Selecting from crystals that contain nitrogen by band gap

The question is which of 14 crystals that contain nitrogen has a band gap of 3.9 eV, within 0.2 eV. The band gap is calculated for one candidate at a time with r2SCAN in VASP 6.6.1. Values of the mean nearest-neighbour distance from earlier calculations are available for all candidates and are collected below.

```
candidate      structure  mean nearest-neighbour distance (Å)
Lu3GeN3O2           Fmm2                                 2.02
Sc3Al2InN6          Pmm2                                 2.13
WMo7N8                Cm                                 2.15
Nb3MoCN3            Pmm2                                 2.16
Ta2Nb4CN2             C2                                 2.16
Ga3AlN4             P3m1                                 1.92
Hf3TiN4             Cmmm                                 2.22
ScAl2N3             Immm                                 2.04
LaSc2AlN4          I-4m2                                 2.17
YScAl2N4            R-3m                                 2.16
HfCdN2          I4_1/amd                                 2.21
KSeCN               Pbcm                                 1.78
Al4N3F3               C2                                 1.86
Ga3In2SbAs3N3       P31m                                 2.19
```

Earlier results show a trend for crystals that contain nitrogen: those with a larger mean nearest-neighbour distance mostly have a smaller band gap. Candidates are chosen with this in mind. The first crystal taken up is ScAl2N3, and its band gap is found to be 1.8 eV. Because the result lies below the target, the choice falls on a crystal with a smaller mean nearest-neighbour distance, namely Al4N3F3 (1.86 Å). The calculated value is 3.8 eV. The result matches the target of 3.9 eV within the tolerance, so this crystal is the one sought, found after two runs.